This search sought the biaxial strain in the (001) plane giving NbAg (P4/mmm) a Fermi velocity of 5.48 ×10⁵ m/s, within 0.04 ×10⁵ m/s. All runs used optB88-vdW with VASP. The geometries came from an earlier relaxation with PBEsol. Runs were possible only at -3, -1.5, 0, +1.5 and +3 %.

The search started at −3 %, which gave 6.02 ×10⁵ m/s. Since the opening run sat at the edge of the available settings and came out too high, only one direction was left to search. 0 % followed and returned 5.47 ×10⁵ m/s. This was close enough to 5.48 ×10⁵ m/s to end the search. In total it took two runs.